I search 12 crystals of space group P3m1 for a shear modulus of 96 GPa, within 5 GPa, calculating each candidate in turn with PET-OMat-S in UPET.

I list below the known mean nearest-neighbour distance of the candidates, as obtained in earlier calculations.

| candidate | mean nearest-neighbour distance (Å) |
|---|---|
| BeCdHgSe3 | 2.4644 |
| TaMo2CN2 | 2.1858 |
| NiAuSnBi | 2.6756 |
| Al3Ga4BAs4N4 | 1.9722 |
| InCuAuBi | 2.7243 |
| Ge2PbC3 | 2.0273 |
| AlGa2InSb4 | 2.7207 |
| Co2NiRu | 2.4858 |
| ZrHfAlN3 | 2.1612 |
| MgCd7Se8 | 2.6695 |
| FeNiPt2 | 2.5564 |
| AlCuPt | 2.5622 |

In earlier results for crystals of space group P3m1, the shear modulus mostly went down when the mean nearest-neighbour distance went up. This guides the search.

For BeCdHgSe3, the first candidate, the shear modulus comes out as 16 GPa. The result is below the target. Next is Ge2PbC3, with a smaller mean nearest-neighbour distance of 2.0273 Å, which gives 95 GPa. With this crystal the search is complete after two runs.